### Searching crystals that contain nitrogen for a target minimum direct gap

Which of the 15 crystals that contain nitrogen reaches a minimum direct gap of 3.17 eV, within 0.20 eV, follows from calculations with LDA in Quantum ESPRESSO 7.5, run for one candidate at a time. A separate method, PBEsol, supplies the relaxed crystal structures used here.

The following table lists the mean atomic mass of each candidate, which is already known.

| candidate | mean atomic mass (u) |
|---|---|
| AlN (rock salt) | 20.49 |
| AlBN2 (Pmc2_1) | 16.45 |
| Al3InN4 (Pm-3m) | 31.47 |
| Ca2ZnN2 (I4/mmm) | 34.71 |
| MgHfN2 (I4_1/amd) | 57.70 |
| Y2ScAlN4 (C2/m) | 38.22 |
| YAlIn2N4 (P3m1) | 50.19 |
| AlIn2N3 (I-4m2) | 49.77 |
| Ba2ZnN2 (I4/mmm) | 73.61 |
| AlGa2P2N (Cm) | 40.40 |
| YAl5N6 (P3m1) | 25.65 |
| Si3N4 (I-43d) | 20.04 |
| YSc2Ga2N5 (R-3m) | 38.83 |
| ScAlN2 (R3m) | 24.99 |
| Y2ScAlN4 (R3m) | 38.22 |

In earlier results for crystals that contain nitrogen, the minimum direct gap is mostly smaller when the mean atomic mass is higher. The candidates are chosen with this in mind.

1. A calculation for AlIn2N3, the first candidate, gives a minimum direct gap of 0.48 eV.
2. That is too low, so the next candidate has a lower mean atomic mass: ScAlN2, with a mean atomic mass of 24.99 u. It gives 3.09 eV.

The search ends here, after two runs, with this crystal as the answer.